### How to tune the density of states near the Fermi level of Te2SO9 (Cmmm) through the pressure

Our goal is a density of states near the Fermi level of 0.23 states/eV per atom for Te2SO9 (Cmmm), within 0.01 states/eV per atom, and the setting we can change is the pressure. We find it by running PBEsol calculations in VASP. The crystal structures used here were relaxed beforehand with a different method, PBE. The settings available to us are limited to 0, 4, 8 and 16 GPa, so the search has to stay within these values.

Our first calculation is at 16 GPa, and the result is 0.17 states/eV per atom. A value that is too low at an extreme setting narrows the search a good deal: only the settings on one side are left. Following this, we move on to 4 GPa. The calculation gives 0.23 states/eV per atom. We have reached 0.23 states/eV per atom within the tolerance, and the search ends here.